### Screening crystals that contain scandium by shear modulus

Which of 10 crystals that contain scandium had a shear modulus of 20 GPa, within 4 GPa? We calculated one candidate after another with PET-OMat-S in UPET. From earlier calculations, the candidates had the following values of formation energy:

| candidate | structure | formation energy (eV/atom) |
|---|---|---|
| ScPt5 | P6/mmm | -0.5024 |
| ScAs | rock salt | -1.3663 |
| ScZrHf2 | Pmm2 | -0.0031 |
| Y3Sc4GaN8 | Pm | -1.5934 |
| Sc3BePS4 | P-43m | -1.3505 |
| ScH2 | fluorite | -0.6859 |
| YSc6N7 | R-3m | -1.9188 |
| Y4Sc3AlN8 | P2/m | -1.6737 |
| Y3Sc3AlN7 | R3m | -1.6878 |
| ScP | rock salt | -1.5038 |

In earlier results for crystals that contain scandium, the shear modulus was mostly lower when the formation energy was higher. The candidates were chosen with this in mind.

First, Sc3BePS4 was calculated and gave 5 GPa. The value fell short of the target, so we moved to a lower formation energy and took Y3Sc4GaN8 (-1.5934 eV/atom), which gave 92 GPa. From a straight line through the two latest results, the target lay near a formation energy of -1.3924 eV/atom. We took ScAs, at -1.3663 eV/atom, and obtained 50 GPa. The search ended without a match. Going by the results so far and the rule that guided the search, the wanted crystal should have had a formation energy between -1.3663 eV/atom and -1.3505 eV/atom, but none of the untried candidates fell in that range. The closest result was that of Sc3BePS4, at 5 GPa.